Locating a target minimum direct gap among crystals of three elements

Among 10 crystals of three elements, the search is for one with a minimum direct gap of 13.66 eV within 0.30 eV, using GLLB-SC calculations in GPAW, one candidate at a time. All calculations start from structures previously relaxed with r2SCAN.

The table below lists the mean atomic mass, already known, for each candidate.

```
candidate     structure  mean atomic mass (u)
TlBiSe2            R-3m                   143
Ge2SnN4             R3m                    46
K2SiF6            Fm-3m                    24
BaZnF4           Cmc2_1                    46
MgCd2Te3         Cmc2_1                   105
GaTlTe2          I4/mcm                   132
TiRuTe     half-Heusler                    92
CdCN2              R-3m                    38
SrCa2Te3          P-3m1                    92
RbBrO3              R3m                    43
```

Guiding the choice is a trend seen in earlier results for crystals of three elements, where a higher mean atomic mass mostly goes with a smaller minimum direct gap. First in line is CdCN2, whose minimum direct gap is 3.99 eV. With the result too low, K2SiF6 is chosen for its lower mean atomic mass of 24 u. It yields 13.73 eV. With this result, the crystal sought has been found.